Reaching a target band gap for NaLiIn4Ag2S8 (C2) by varying the biaxial strain in the (001) plane

Using VASP 6.6.1 with PBEsol, we search for the biaxial strain in the (001) plane at which the band gap of NaLiIn4Ag2S8 (C2) comes to 1.008 eV within 0.010 eV. Runs are only possible at the following settings: 0, +1.5, +3 and +4.5 %.

The first run, at 0 %, gives 1.109 eV. Next came +3 %, which gave 1.012 eV. It was chosen because the first run, made at the outermost setting, had produced a value that was too high, leaving only the settings on one side. This meets the tolerance, and the search ends here, having taken two runs in total.